**Which thickness of a film with (010) faces gives NiSb2 (Pnnm) the right density of states near the Fermi level**

At which thickness of a film with (010) faces does NiSb2 (Pnnm) reach a density of states near the Fermi level of 0.890 states/eV per atom, within 0.020 states/eV per atom? We answer that by running PBE calculations in GPAW. We can only run it at 6.4, 9.6, 12.7 and 15.9 Å, so those are the settings to pick from.

At 9.6 Å, the result is 0.552 states/eV per atom.

We're under the target. To see which way things go, we try 6.4 Å, and that gives 0.904 states/eV per atom.

This is close enough to 0.890 states/eV per atom, within the tolerance, so the search is done after two runs.